Finding the pressure that gives Ni2CuSn (Amm2) a target lattice parameter a

The target is a lattice parameter a of 4.207 Å for Ni2CuSn (Amm2), with a tolerance of 0.002 Å. We vary the pressure and compute each setting with r2SCAN in the unnamed code. The setup permits runs at 0, 1.5, 3, 4.5 and 6 GPa. No intermediate or further settings enter the calculation.

Starting at 0 GPa, we find 4.247 Å. The current value is too high. Since pressure usually shortens the lattice parameters, the search moves to 3 GPa, which gives 4.226 Å. Drawing a straight line through the last two results, we expect the target at about 5.7 GPa. The run at 6 GPa, the nearest setting, yields 4.206 Å. This is close enough to the target of 4.207 Å, and the protocol ends after three runs.